Reaching a wanted mean nearest-neighbour distance in NiF2 (rutile) by adjusting the biaxial strain in the (001) plane

Using PBEsol in VASP, we search for the biaxial strain in the (001) plane at which the mean nearest-neighbour distance of NiF2 (rutile) equals 1.9788 Å to within 0.0030 Å. In answering this, we are restricted to the settings at which a run can be made, namely -2.4, -1.2, 0, +1.2 and +2.4 %.

Starting at -2.4 %, we obtain 1.9456 Å. We know that stretching a crystal usually moves its atoms apart. With the current value too low, this points us toward -1.2 %, and the run there gives 1.9629 Å. If we draw a straight line through the last two results, it meets the target at roughly -0.1 %. We therefore run at 0 %, the closest setting available, and obtain 1.9808 Å. This meets the target of 1.9788 Å within the tolerance, which brings the search to an end.